### Adjusting biaxial strain in the (0001) plane to reach a target mean nearest-neighbour distance in Be (hcp)

The aim is to find the biaxial strain in the (0001) plane that brings the mean nearest-neighbour distance of Be (hcp) to 2.221 Å, to within 0.001 Å. Each run is a calculation with optB86b-vdW in VASP. Calculations are available only at -1.6, -0.8, 0, +0.8 and +1.6 %.

The first run, at 0 %, gives 2.215 Å. So far the value is too low. It is known that stretching a crystal usually moves its atoms apart, and this points to +0.8 % as the next setting. The calculation there gives 2.220 Å. The target is reached within the tolerance, and the search finishes here.